This page records a search among 12 crystals that contain silicon for a density of 2.243 g/cm³ (tolerance 0.300 g/cm³). Calculations were done one by one with BEEF-vdW in VASP. The candidates, with their known mean atomic mass:

| candidate | mean atomic mass (u) |
|---|---|
| Cu4SiGeTe6 (Cm) | 93.37 |
| Y2Si2S7 (C2/m) | 41.67 |
| Ni5SiAs (P4/mmm) | 56.64 |
| WSiGe (I4mm) | 94.85 |
| NiSi (rock salt) | 43.39 |
| NbSiC2 (P6_3mc) | 36.25 |
| CoPtSi2 (Pmc2_1) | 77.55 |
| SiTe2 (CdI2 type) | 94.43 |
| TaWSi4 (P4/mmm) | 79.52 |
| NiSi (P6_3/mmc) | 43.39 |
| Si7C (R3m) | 26.08 |
| HfNiSi2 (Pmn2_1) | 73.34 |

For crystals that contain silicon, earlier results point to a pattern: a higher mean atomic mass usually comes with a higher density. That is what I went by here.

I began with WSiGe and got 10.848 g/cm³. Too high. I moved to Si7C, whose mean atomic mass is lower at 26.08 u, and got 2.420 g/cm³. This is the crystal I was looking for, so the search ends here.